To find the strain along [001] under uniaxial stress that brings the minimum direct gap of SrMnSbF (P4/nmm) to 0.74 eV, within a tolerance of 0.01 eV, a sequence of PBEsol calculations was run with SIESTA. Because runs can be performed only at -3, -1.5, 0, +1.5 and +3 %, the discussion that follows is confined to these settings.

The search begins at 0 %, where the result is 0.66 eV. The result falls short of the target, but one run alone does not reveal which way to move, so a further calculation at +1.5 % follows and gives 0.62 eV.

Drawing a straight line through the last two points suggests roughly −3.0 %, so the run is made at the nearest setting, −3 %, which yields 0.73 eV. This lies within the tolerance, and the search ended there.